**Determining the strain along [100] under uniaxial stress needed for a given mean nearest-neighbour distance of Nb2AsP (Cm)**

Here the aim is to adjust the strain along [100] under uniaxial stress until the mean nearest-neighbour distance of Nb2AsP (Cm) comes within 0.001 Å of 2.528 Å. Each run is a calculation with PBEsol in Quantum ESPRESSO 7.5. The available settings are limited to -4.5, -3, -1.5 and 0 %, and the answer must be sought among these.

We begin at 0 % and obtain 2.540 Å.
The current value is too high. From physics we expect the following: stretching a crystal usually moves its atoms apart. Following this, we continue with -1.5 % and obtain 2.534 Å.
A straight line through the last two results reaches the target at about -3.0 %. The nearest available setting is -3 %, which gives 2.528 Å.
With this result the target is met within the tolerance. In total the search required three runs.

The following table summarizes the runs discussed so far, arranged in the sequence in which they were performed.

```
strain (%)  mean nearest-neighbour distance (Å)
0                                         2.540
-1.5                                      2.534
-3                                        2.528
```